Runs with PBEsol in VASP 6.6.1 are used to find the strain along [0001] under uniaxial stress at which SiC (P3m1) has a mean nearest-neighbour distance of 1.876 Å, to within 0.002 Å. Calculations are available only at the following settings: -3.6, -2.4, -1.2 and 0 %.

The search begins at 0 %, which gives 1.886 Å. The next run uses -2.4 % and gives 1.862 Å. This choice follows from the value so far being too high, since stretching a crystal usually moves its atoms apart. A linear estimate from the last two runs puts the target at about -1.0 %. The closest setting available is -1.2 %, and it gives 1.877 Å. This value is acceptable, being within the tolerance, and the search concludes with three runs in all.